## A screen of crystals that contain tin by Fermi velocity

This brief searches 10 crystals that contain tin for one whose Fermi velocity is 6.3 ×10⁵ m/s, to within 0.2 ×10⁵ m/s. Each candidate is calculated in turn with LDA, using FLEUR. Structural relaxation was done beforehand, with rev-vdW-DF2.

Each candidate is listed here with its mean atomic mass, which needs no new calculation.

```
candidate  structure  mean atomic mass (u)
SnSe       NiAs type                    99
CdSnBiSb        Pmm2                   140
SnTeSe          P3m1                   108
SnPbSbF         Amm2                   117
SnPbSbH         Amm2                   112
CdSnS2          P4mm                    74
CuAgSn2         P4mm                   102
VGaSn2           R3m                    90
SnPbSbCl        Amm2                   121
SnPbNF          Pmm2                    90
```

The choice here is guided by earlier results for crystals that contain tin: a higher mean atomic mass mostly comes with a higher Fermi velocity.

For CdSnS2, the first candidate, the calculated Fermi velocity is 3.9 ×10⁵ m/s. To bring the value up, the search moves to a higher mean atomic mass. With 90 u, VGaSn2 is chosen, and it gives 3.6 ×10⁵ m/s. Contrary to the rule of thumb, VGaSn2 took the value further from the target. The mean atomic mass is clearly not all that counts, and the search continues. Since the value is too low, we turn to SnPbSbH, with a higher mean atomic mass of 112 u. The result is 10.2 ×10⁵ m/s. Next comes SnSe, whose mean atomic mass of 99 u is closest to the linear estimate of 99 u. Its result is 6.2 ×10⁵ m/s. This crystal meets the target within the tolerance, which ends the search after four runs.